To find the strain along [010] under uniaxial stress for which the mean nearest-neighbour distance of Pt2Se3S (P2/m) equals 2.4542 Å within 0.0009 Å, we run a series of PBE+D3(BJ) calculations in VASP 6.6.1. The choice is restricted to the settings -4.5, -3, -1.5 and 0 %, since runs are possible at these values only.

The search begins at -1.5 %, with a result of 2.4622 Å. So far the value is too high. Since stretching a crystal usually moves its atoms apart, the next run moves to the side that this points to, with -4.5 %, and gives 2.4524 Å. Since the results at -4.5 % and -1.5 % bracket the target, the next run is at -3 %, in between. It yields 2.4570 Å. This search finds no suitable setting. The closest result is 2.4524 Å, from -4.5 %, and it belongs to the neighbouring pair -4.5 % and -3 %, whose results lie on either side of the target of 2.4542 Å without either being within the tolerance. A straight line between them reaches the target at roughly -3.9 %.